# A prescribed volume per atom for GeC (wurtzite) and the pressure required to reach it

For GeC (wurtzite), the pressure is sought at which the volume per atom amounts to 11.89 Å³, with a tolerance of 0.01 Å³. Calculations with PBEsol in GPAW serve to find it. The settings open to calculation are restricted to 0, 1.5, 3 and 4.5 GPa.

The first run, at 0 GPa, gives 11.99 Å³. The value obtained so far is too high. Since pressure lowers the volume per atom, the next run is made at 3 GPa, which gives 11.80 Å³. A straight line drawn through the last two points meets the target at about 1.6 GPa. The next run is carried out at the nearest available setting, 1.5 GPa, with the result 11.89 Å³. The tolerance is thereby met, and no further runs are needed.